The question here is what strain along [001] under uniaxial stress brings the uniaxial stress of GaSb (zinc blende) to -0.65 GPa, to within 0.08 GPa. Calculations with PBE in CP2K answer it. For this check, the available settings are -1.6, -0.8, +0.8 and +1.6 %, so the answer has to come from one of those.

Starting point +1.6 %, result 0.88 GPa. The value so far is too high. Since more stretching needs more tensile stress, the next run goes to -0.8 %, which gives -0.41 GPa.

A straight line through the last two runs reaches the target at about -1.25 %. The nearest available setting is -1.6 %, which gives -0.82 GPa. This search ends without a match. The target, -0.65 GPa, falls between the results for the neighbouring settings -1.6 % and -0.8 %, and neither is close enough. -1.6 % comes nearest, with -0.82 GPa. A linear estimate puts the target at roughly -1.27 %.